# Biaxial strain in the (0001) plane as a control on the density of Ti2W3CN4 (P3m1)

We want the density of Ti2W3CN4 (P3m1) at 12.12 g/cm³, within 0.01 g/cm³. Calculations with PET-MAD-S 1.6 in UPET tell us which biaxial strain in the (0001) plane achieves this. Here the calculation accepts only a few settings, namely -1.5, -1, -0.5 and 0 %.

We start with 0 % and obtain 11.84 g/cm³.

The value so far is too low. Since stretching a crystal usually lowers its density, we move to −0.5 %, which gives 11.93 g/cm³.

A straight line through the last two runs reaches the target at about −1.56 %. The nearest available setting is −1.5 %, which gives 12.12 g/cm³.

With this value inside the tolerance, the search is complete after three runs.